Tuning the band gap of SrF2 (fluorite) by biaxial strain in the (110) plane

At which biaxial strain in the (110) plane does the band gap of SrF2 (fluorite) reach 9.152 eV, within 0.006 eV? This was determined by HSE06@PBE calculations in GPAW 26.7.0. All calculations start from structures relaxed with PBEsol. Runs can be carried out at -1.6, -0.8, 0, +0.8 and +1.6 % and at no other settings.

A first calculation at +1.6 % gives a value of 8.960 eV. The value from the first run, taken at an end of the range, was too low. Since the search cannot go further in that direction, it proceeds to +0.8 %, where the value is 9.029 eV. According to a straight line through the last two values, the target should be met at roughly -0.63 %. The run at -0.8 %, the nearest setting available, gives 9.135 eV. The previous step approached the target without reaching it. A run further along, at -1.6 %, gives 9.165 eV. The results for -1.6 % and -0.8 %, which are neighbours among the available settings, lie on opposite sides of 9.152 eV, and neither is within the tolerance. The closest result is that of -1.6 %, namely 9.165 eV. Drawing a straight line between the two results, the target is met at about -1.25 %.